Our task is to find, among 12 crystals of three elements, a crystal whose longitudinal speed of sound equals 3.84 km/s within 0.10 km/s. Calculations with PBE in GPAW 26.7.0 are carried out for one candidate at a time.

The known values of the mean atomic mass for the candidates are given in the following table.

```
candidate     structure  mean atomic mass (u)
AlGaAu     half-Heusler                    98
LiAl5S8           F-43m                    28
Y4P2S3            P-43m                    57
ZnSnP2            I-42d                    62
LuTi3H8           Pm-3m                    27
Sn2TeS           P4/mmm                    99
AlIn2As3          I-4m2                    80
B2SbAs            P-4m2                    55
Ti4C3N            Pm-3m                    30
LiMgSn     half-Heusler                    50
MgHgS2             P3m1                    72
SiGe5C2           P-42m                    52
```

Earlier results for crystals of three elements show that those with a higher mean atomic mass mostly have a lower longitudinal speed of sound. This guides the choice of the next candidate. The first candidate is ZnSnP2. Its longitudinal speed of sound comes out as 5.17 km/s. The value lies above the target, which points to a crystal with a higher mean atomic mass. For AlIn2As3, with 80 u, the result is 4.40 km/s. Assuming a straight-line relation between the last two results, we arrive at a mean atomic mass of about 93 u. Taking AlGaAu, at 98 u the nearest remaining, we find 3.80 km/s. The value is within the tolerance of the target, and this crystal is the one sought.